## Value of the pressure for a chosen maximum zone-centre phonon frequency without LO shift in Ru (hcp)

The task is to find the pressure at which Ru (hcp) has a maximum zone-centre phonon frequency without LO shift of 275 cm⁻¹, within 1 cm⁻¹, using PBEsol in Quantum ESPRESSO. Calculations are available only at the following settings: 0, 1.5, 3 and 4.5 GPa.

The first run, at 3 GPa, gives 272 cm⁻¹. This is too low, and one run does not show which way to go. A second run at 4.5 GPa gives 275 cm⁻¹. The result meets the target of 275 cm⁻¹ within the tolerance, so no further run is needed. The search took two runs.